Searching sheets that contain cobalt for a chosen work function

The task is to find which of 10 sheets that contain cobalt comes to a work function of 4.1 eV, allowing 0.1 eV. The candidates are calculated with PBEsol in GPAW 26.7.0, one at a time.

For each candidate, the mean nearest-neighbour distance has been calculated before, and the values are given in the table below.

```
candidate   mean nearest-neighbour distance (Å)
CoPS3                                     2.154
CoBi2Te4                                  2.842
Cr3CoS4Br4                                2.347
CoO2                                      1.861
CoTe                                      2.452
Sr2CoI2O2                                 2.534
FeCoO4                                    1.866
CoCl2                                     2.388
CoTe2                                     2.513
ZnCoBr4                                   2.552
```

Earlier results for sheets that contain cobalt show that those with a larger mean nearest-neighbour distance mostly have a lower value of the work function. This was used to guide the choice of candidates.

The first calculation is for CoCl2 and gives 6.0 eV. Since the result is above the target, a crystal with a larger mean nearest-neighbour distance is chosen next. This is CoBi2Te4, whose mean nearest-neighbour distance is 2.842 Å, and it gives 4.1 eV. This result is close enough to the target of 4.1 eV, so the search ends with this crystal after two runs.